### Search over the share of Sn replaced by Si for a target maximum zone-centre vibration frequency of SnC (zinc blende)

Calculations with r2SCAN in GPAW were used to establish the share of Sn replaced by Si at which SnC (zinc blende) attained a maximum zone-centre vibration frequency of 725.72 cm⁻¹, with a tolerance of 9.00 cm⁻¹. The grid of settings comprised 0, 25, 50, 75 and 100 % only.

At 75 %, the initial calculation yielded 803.85 cm⁻¹. Since the value was above the target and one run gave no indication of direction, a second calculation was performed at 100 %, yielding 832.61 cm⁻¹. According to a linear estimate based on the last two runs, the target lay at about 7 %. The next run was therefore made at 0 %, giving 646.06 cm⁻¹. A straight line through the last two runs reached the target at about 43 %. The nearest available setting was 50 %, which gave 731.45 cm⁻¹. The search was thus concluded at 50 %, with a value of 731.45 cm⁻¹ after four runs.